In this exercise we ask at which thickness of a hydrogen-capped film with (11-20) faces the band gap of Si3Ge (P3m1) reaches 1.5 eV, within 0.1 eV. We answer it with PBEsol calculations in VASP. The atomic positions and cell shapes were taken from a relaxation with PBE. Only the settings 3.9, 7.8, 11.7 and 15.6 Å are open to us, so we work with these.

At 3.9 Å, the first calculation gives 2.8 eV. We began at one end of the range and got a value above the target. The search can only continue in one direction now. Trying 7.8 Å gives 1.6 eV. This meets the target of 1.5 eV within the tolerance, which took two runs in all.